Identification of a crystal with a target Fermi velocity among crystals of space group P6/mmm

Which of 8 crystals of space group P6/mmm has a Fermi velocity of 5.3 ×10⁵ m/s, within 0.1 ×10⁵ m/s, was determined by calculating the Fermi velocity of the candidates one by one with PW91 in Quantum ESPRESSO. The following table lists the candidates together with their mean nearest-neighbour distance, taken from earlier calculations.

\begin{tabular}{lr}
\hline
candidate & mean nearest-neighbour distance (Å) \\
\hline
LaCu2 & 2.7186 \\
LaRu2 & 2.7127 \\
LaPd2 & 2.8370 \\
BaSb2 & 3.2715 \\
BaC2 & 2.1527 \\
TaB2 & 2.0062 \\
BaSi2 & 2.7743 \\
LaGa2 & 2.7804 \\
\hline
\end{tabular}

Among crystals of space group P6/mmm, a larger mean nearest-neighbour distance has been found in earlier results to go mostly with a lower Fermi velocity, and the selection was guided accordingly.

For LaPd2, the first candidate, the Fermi velocity was calculated as 4.3 ×10⁵ m/s. A crystal with a smaller mean nearest-neighbour distance was required, since the result was too low. For LaCu2, with 2.7186 Å, the calculation yielded 5.3 ×10⁵ m/s. With this value, the crystal sought was found, and no further candidates were examined.